The task is to pick out, from 8 crystals of two elements, a crystal whose transverse speed of sound is 2.93 km/s within 0.08 km/s. Candidates are run one after another with HSE06 in the unnamed code. The candidates and their mean nearest-neighbour distances, known from earlier runs:

```
candidate	mean nearest-neighbour distance (Å)
CdTe (R3m)	2.8414
TaB (rock salt)	2.2881
CrNi4 (I4/m)	2.4233
Cu2Mo (P6/mmm)	2.4614
V2Co (I4/mcm)	2.3938
PtPb2 (fluorite)	2.9167
NbGe2 (I4/mmm)	2.7587
TiO2 (Fd-3m)	1.7995
```

Guide for the search: among crystals of two elements, the mean nearest-neighbour distance and the transverse speed of sound have mostly moved in opposite directions in earlier results, a larger mean nearest-neighbour distance going with a lower transverse speed of sound.

The first crystal calculated is CrNi4, giving 3.16 km/s.

Going to a larger mean nearest-neighbour distance because the value is too high: Cu2Mo, mean nearest-neighbour distance 2.4614 Å, result 2.97 km/s.

This crystal meets the target of 2.93 km/s. Search ended after two runs.